The band gap of AlBN2 (Pmm2) depends on the pressure. We seek the setting that gives 2.691 eV, within 0.005 eV, using calculations with rVV10 in the unnamed code. Calculations are available only at the following settings: 0, 1.5, 3, 4.5 and 6 GPa.

The calculation at 1.5 GPa, our starting point, gives 2.640 eV. Because the value is too low and its dependence on the setting is not yet known, a second run follows at 3 GPa. It gives 2.666 eV. Drawing a straight line through the two most recent points, we expect the target at roughly 4.4 GPa. The closest setting we can use is 4.5 GPa. It gives 2.692 eV. The result is within the tolerance, so the target of 2.691 eV is met and no further runs are needed.